The band gap of crystals of space group R3m and the search for a target value

Among 9 crystals of space group R3m, we search for one with a band gap of 1.12 eV within 0.07 eV, calculating each candidate separately with vdW-DF-cx in SIESTA. The calculations used crystal structures that had been relaxed beforehand with PBEsol. The following table gives the known mean atomic mass of each candidate.

```
candidate	mean atomic mass (u)
Al2Ga3SbAs4	68
CrAgS2	56
AlAuTe2	120
In5SbP4	82
AlBN2	16
SiC	20
MgZn2CdS4	49
Li2Mn3FeO8	26
TlAgSe2	118
```

Among crystals of space group R3m, a higher mean atomic mass has mostly come with a smaller band gap in earlier results. The search used this to decide which candidate to try.

The first calculation, for AlBN2, gives 2.87 eV. The value lies above the target. The next candidate, Al2Ga3SbAs4, has a higher mean atomic mass of 68 u and gives 0.00 eV. A straight line through the last two results puts the target at a mean atomic mass of about 48 u. Of the remaining candidates, MgZn2CdS4 comes nearest (49 u), and it gives 1.84 eV. A straight line through the last two results suggests a mean atomic mass near 56 u. Of those remaining, CrAgS2 (56 u) is closest, and it gives 0.54 eV. The closest result in this search was 0.54 eV for CrAgS2. Based on the rule used and on all results so far, the wanted crystal needs a mean atomic mass between 49 u and 56 u, and none of the remaining candidates has one. The search therefore ends without finding it.